### Target mean nearest-neighbour distance: candidates among crystals that contain aluminium

The aim is to find, among 9 crystals that contain aluminium, one with a mean nearest-neighbour distance of 2.74 Å to within 0.04 Å. Each candidate is calculated in turn with rev-vdW-DF2 in CP2K. The mean atomic masses of the candidates, known in advance, are:

```
candidate,structure,mean atomic mass (u)
AlN,zinc blende,20
AlGaSbAs,R3m,73
AlB2N3,Amm2,15
AlIn4P5,R3m,64
AlGaIn4Bi4P2,C222,121
SrAl2Te4,I422,93
Al3In2B3N8,Pm,28
Al2B2AsN3,P3m1,24
InAlN2,R3m,42
```

In earlier results for crystals that contain aluminium, the mean atomic mass and the mean nearest-neighbour distance mostly rose together, with a higher mean atomic mass matching a larger mean nearest-neighbour distance. This informs which candidate comes next.

The calculation for InAlN2, the first candidate, yields a mean nearest-neighbour distance of 1.96 Å. The result falls short of the target. We move to a higher mean atomic mass and take SrAl2Te4 (93 u), which yields 2.77 Å. With this, the crystal that was looked for is found.